In this part I wanted to find out which of 8 crystals of three elements has an elastic constant C44 of 85.2 GPa, within 2.0 GPa. I calculated the elastic constant C44 for one candidate at a time with revPBE in the unnamed code. Earlier calculations give the mean nearest-neighbour distance for every candidate. I list them below.

```
candidate                  mean nearest-neighbour distance (Å)
AlBiO3 (cubic perovskite)                                 2.07
AlRuO3 (cubic perovskite)                                 2.02
CrMoC2 (P4/mmm)                                           2.12
AlSbO3 (cubic perovskite)                                 2.05
NbCrC2 (P4/mmm)                                           2.17
BaBe3O4 (P-62c)                                           1.75
TaCrC2 (P4/mmm)                                           2.18
ScAlO3 (cubic perovskite)                                 1.99
```

For crystals of three elements, earlier results suggest that the elastic constant C44 is mostly higher when the mean nearest-neighbour distance is larger. I used this rule to pick candidates.

The first candidate I calculated was CrMoC2, and its elastic constant C44 came out as 109.4 GPa.

The value was too high. I therefore picked AlRuO3, with a smaller mean nearest-neighbour distance of 2.02 Å, and got 84.3 GPa.

I took this crystal as the answer, having made two runs.